Calculations with GFN1-xTB in tblite serve to find the strain along a shortest lattice vector under uniaxial stress that brings the maximum zone-centre phonon frequency without LO shift of WS2 (single layer) to 438 cm⁻¹, to within 1 cm⁻¹. Calculations are available only at 0, +1.5, +3 and +4.5 %, so the answer must be chosen from these settings.

Starting at +1.5 % gives 446 cm⁻¹.

The result lies above the target, but one run cannot tell which way the setting should move. A run at +3 % gives 442 cm⁻¹.

A straight line through the last two runs reaches the target near +4.5 %. The nearest available setting, +4.5 %, gives 439 cm⁻¹.

The result is within the tolerance, which ends the search after three runs.